# Density of CuSe2 (Pnnm) as a function of biaxial strain in the (001) plane

CuSe2 (Pnnm): the biaxial strain in the (001) plane that gives a density of 6.459 g/cm³ within 0.009 g/cm³ is sought. Each run uses PBEsol in VASP. The available settings are -1.6, -0.8, 0, +0.8 and +1.6 %, and no others can be run.

Starting at 0 %: 6.497 g/cm³. As stretching a crystal usually lowers its density, a value that is too high calls for a step toward +1.6 %. That run gives 6.404 g/cm³. A straight line through the last two runs reaches the target near +0.65 %. Nearest available setting +0.8 % gives 6.454 g/cm³. Close enough to the target of 6.459 g/cm³. Search finished.